**Biaxial strain in the (111) plane and the in-plane stress of ZrNbF6 (Fm-3m)**

We look for the biaxial strain in the (111) plane that brings the in-plane stress of ZrNbF6 (Fm-3m) to -0.21 GPa (tolerance 0.02 GPa), calculating with SevenNet-l3i5 in SevenNet. The calculations can be run at -1, -0.5, +0.5 and +1 % and at no other settings.

The first run, at +0.5 %, gives 0.12 GPa.

The value so far is too high. Since more stretching needs more tensile stress, the next setting is -0.5 %, which gives -0.11 GPa.

A straight line through the two latest runs hits the target near -0.93 %, so the next run is at -1 %. It gives -0.22 GPa.

The result lies within the tolerance, and the search ends after three runs.